Exercise: search 14 oxygen-doped crystals for a change in volume per atom of 0.46 %. The tolerance is 0.05 %. We calculate one candidate at a time with LDA in VASP. The table lists the distance to the site's neighbours of each candidate. These values come from earlier calculations.

| candidate | crystal structure | defect | mean distance to neighbours (Å) |
|---|---|---|---|
| Ti2Nb2CN3 | I4/mmm | O-doped, cell of 32 atoms | 2.25 |
| ScGaN2 | R-3m | O-doped, cell of 28 atoms | 2.22 |
| Nb3B2 | P4/mbm | O-doped, cell of 30 atoms | 2.13 |
| HfNbCN | R3m | O-doped, cell of 28 atoms | 2.31 |
| MgSiN2 | Pna2_1 | O-doped, cell of 32 atoms | 1.80 |
| GaAl3N4 | P3m1 | O-doped, cell of 32 atoms | 1.95 |
| Si5GeN8 | Pm | O-doped, cell of 42 atoms | 1.79 |
| GaInN2 | P3m1 | O-doped, +0.75% biaxial strain in the (0001) plane, cell of 36 atoms | 2.11 |
| Al2Ga2PN3 | Pm | O-doped, cell of 32 atoms | 2.14 |
| Ga2PN | P-4m2 | O-doped, cell of 32 atoms | 2.13 |
| GaIn2N3 | P3m1 | O-doped, cell of 36 atoms | 2.12 |
| In3SbP2 | P3m1 | O-doped, cell of 24 atoms | 2.28 |
| HfWN | P31m | O-doped, cell of 27 atoms | 2.15 |
| NbW2C2N | P3m1 | O-doped, cell of 24 atoms | 2.22 |

Earlier results give us a guide for oxygen-doped crystals. In them, the distance to the site's neighbours and the change in volume per atom mostly move in opposite directions. So a larger distance to the site's neighbours points to a smaller change in volume per atom.

The search begins with O-doped ScGaN2, which gives 0.01 %.

That value is too low. A smaller distance to the site's neighbours should help, so we try O-doped HfWN (2.15 Å). The result is 0.13 %.

The linear estimate gives a distance to the site's neighbours of 1.96 Å. The best match left is O-doped GaAl3N4, at 1.95 Å. The calculation gives 1.03 %.

A linear estimate from the last two results suggests a distance to the site's neighbours of about 2.08 Å. Among those left, O-doped GaInN2 is nearest, at 2.11 Å. Its result is 0.49 %.

That is close enough to 0.46 %. This crystal is our answer.